At what biaxial strain in the (0001) plane does the in-plane stress of HfTiS4 (P-3m1) come to 1.73 GPa, give or take 0.30 GPa? This search answers the question with optB88-vdW calculations run in CP2K. Runs are available at -2, -1, +1 and +2 % and at no other settings.

The first run, at +2 %, gives 3.09 GPa. The value obtained so far is too high. Since more stretching needs more tensile stress, the next run uses -1 %, which gives -1.79 GPa. The linear estimate from the last two runs is about +1.2 %. The nearest setting we can use is +1 %, and it gives 1.59 GPa. This is within the tolerance, so the search is complete.